Searching crystals that contain gallium for a target band gap

Which of 10 crystals that contain gallium has a band gap of 5.7 eV, within 0.1 eV? We answer this one candidate at a time. Each calculation uses PBE0@PBE in GPAW. A separate relaxation with LDA gave the crystal structures. The mean atomic mass is known for all candidates. The table gives it.

| candidate | mean atomic mass (u) |
|---|---|
| Ga7InN8 (P3m1) | 44.68 |
| Ga2O3 (R-3c) | 37.49 |
| AlGaO3 (C2/m) | 28.94 |
| AlGa2P3 (Imm2) | 43.23 |
| Lu2AlGaO6 (P-6m2) | 54.26 |
| Ga2S3 (Cc) | 47.13 |
| Al2GaInO6 (P-3m1) | 33.45 |
| ZnGa2SiO6 (I4/m) | 32.89 |
| GaPO4 (P3_121) | 27.45 |
| Ga2CdTe4 (I-4) | 108.89 |

Among crystals that contain gallium, a higher mean atomic mass mostly goes with a smaller band gap. Earlier results show this. We use it to pick the next candidate.

The search begins with GaPO4. It gives 7.6 eV.

Too high. The next candidate needs a higher mean atomic mass. We take Lu2AlGaO6, at 54.26 u. The result is 5.7 eV.

This crystal is the one we were looking for. The search ends.